Task for SnTe (rock salt): tune the share of Sn replaced by Sr until the volume per atom hits 33.78 Å³, within 0.30 Å³. All runs use PBEsol in VASP. The setup allows runs at 0, 25, 50, 75 and 100 % and at no other settings.

Starting point 100 %. Result: 36.17 Å³.

The value from the first run, at an end of the range, is too high. The search therefore continues on the remaining side with 50 %, and the result is 33.92 Å³.

This is within the tolerance, so the search stops here.